Candidates: 14 films with (11-20) faces. Target: an electron affinity of 3.12 eV, within 0.10 eV. Method MS2, code GPAW, one candidate per run. Structure relaxation was done separately, with PBEsol, before these calculations. The table lists the band gap of every candidate, taken from earlier calculations.

```
candidate        crystal structure                    film  band gap (eV)
K4ZnAsP(11-20)                 R3m                  11.3 Å          0.813
GaAlAs2(11-20)                 R3m                  16.1 Å          1.141
SiGe3(11-20)                  P3m1         5.9 Å, H-capped          2.361
TlBiTe2(11-20)                R-3m                   9.0 Å          0.633
LiBr(11-20)                      –  8 Å, Br at the surface          5.823
In3SbAs2(11-20)               P3m1                   6.6 Å          0.333
SiGe(11-20)                   R-3m         7.9 Å, H-capped          1.578
Ga3As2N(11-20)                P3m1                   5.6 Å          0.781
Al2GaP3(11-20)                P3m1                   3.9 Å          2.468
Si4GeC(11-20)                 P3m1                   3.6 Å          0.720
Li2IBr(11-20)                    –   8 Å, I at the surface          5.308
GaP(11-20)                wurtzite                   7.7 Å          2.012
SiC(11-20)                wurtzite         9.2 Å, H-capped          3.194
GaAlP2(11-20)                  R3m                  11.6 Å          1.461
```

Among films with (11-20) faces, a larger band gap mostly goes with a smaller electron affinity, according to earlier results. The search uses this. Starting with TlBiTe2(11-20) gives an electron affinity of 3.89 eV. To bring the value down, GaP(11-20) is taken next, with a larger band gap of 2.012 eV. It gives 3.77 eV. This is too high, so the next candidate has a larger band gap: SiC(11-20), with 3.194 eV. It gives 2.15 eV. Joining the last two results by a straight line, the target corresponds to a band gap near 2.486 eV. Next is Al2GaP3(11-20), at 2.468 eV, giving 3.71 eV. The search stops here with no match. For the band gap, the results so far and the search rule give a range of 2.468 eV to 3.194 eV, which contains no untried candidate. In total, four runs were made, and the closest was Al2GaP3(11-20) with 3.71 eV.